Among 14 crystals that contain indium, we looked for a minimum direct gap of 1.4 eV to within 0.1 eV, calculating one candidate at a time with mBEEF in VASP. All calculations started from structures that had been relaxed with r2SCAN. The mean atomic mass was already known for every candidate and is listed below.

```
candidate           mean atomic mass (u)
Al2In3N5 (I-4m2)                   46.85
LiInSi2O6 (C2/c)                   27.39
InS (Pnnm)                         73.44
In4CdP4Se (R3m)                    77.46
YSc2InN4 (Cm)                      43.71
Sc2AlInN4 (Cm)                     35.97
Hf2InPt2Sb (I-42d)                163.95
GaInCdO4 (R3m)                     51.56
Al2In3P5 (I-4m2)                   55.33
Al2In2SbAs3 (Amm2)                 78.77
InGaZnO4 (R3m)                     44.85
MgGaInO4 (R3m)                     38.98
Al2In2As3P (Amm2)                  67.42
Al2In3Sb5 (I-4m2)                 100.72
```

Among crystals that contain indium, a higher mean atomic mass had mostly gone with a smaller minimum direct gap in earlier results, and we chose candidates accordingly. First calculated was InGaZnO4, with a minimum direct gap of 1.9 eV. This was too high, so a crystal with a higher mean atomic mass came next: Al2In2As3P, whose mean atomic mass is 67.42 u. It gave 1.4 eV. This was the crystal we were looking for, so the search ended after two runs.